Runs with PET-OMat-S in UPET 0.3.1 determine at which biaxial strain in the (001) plane the volume per atom of Hf2Ti2NbC5 (Imm2) equals 11.729 Å³, within 0.030 Å³. Only the settings -1, 0, +1 and +2 % are available for runs.

The first run, at 0 %, gives 11.398 Å³. Because stretching a crystal usually gives it more volume, a result that is too low points to +2 % as the next setting. That run gives 11.734 Å³. This lies within the tolerance of the target, so the search ends here. Interpolated between the runs, exactly 11.729 Å³ lies at roughly +1.97 %.